### Adjusting the strain along [001] under uniaxial stress to obtain the required mean nearest-neighbour distance in SiGe3 (Pmn2_1)

The aim is to find the strain along [001] under uniaxial stress at which the mean nearest-neighbour distance of SiGe3 (Pmn2_1) reaches 2.378 Å, to within 0.001 Å. This is answered with LDA calculations in CP2K 2026.2. Calculations can be run only at the following settings: -0.75, 0, +0.75 and +1.5 %.

Run one is made at 0 % and gives 2.372 Å.

The value so far is too low. Since stretching a crystal usually moves its atoms apart, the next setting lies on the side this indicates, and +1.5 % gives 2.382 Å.

The last two points, joined by a straight line, meet the target at around +0.90 %. Taking the nearest available setting, +0.75 %, the result is 2.378 Å.

This falls within tolerance, so the search is complete after three runs.

The runs described above are listed in the table below in the order in which they were carried out.

```
strain (%)  mean nearest-neighbour distance (Å)
0                                         2.372
1.5                                       2.382
0.75                                      2.378
```